Tuning the mean nearest-neighbour distance of TaAl3 (I4/mmm) by pressure

This section locates, by SCAN calculations in GPAW 26.7.0, the pressure for which the mean nearest-neighbour distance of TaAl3 (I4/mmm) equals 2.661 Å within 0.004 Å. Calculations are available only at 0, 4, 8 and 16 GPa.

The calculation at 0 GPa, the starting point, gives 2.704 Å. The value so far is too high. Since pressure usually brings the atoms closer together, the next run used 4 GPa, which gave 2.681 Å. From the last two runs, a linear estimate puts the target at about 7.5 GPa. The closest available setting is 8 GPa, which gives 2.660 Å. This value falls within the tolerance, and no further runs are needed.

All runs are collected in the table below, in the order of execution.

| pressure (GPa) | mean nearest-neighbour distance (Å) |
|---|---|
| 0 | 2.704 |
| 4 | 2.681 |
| 8 | 2.660 |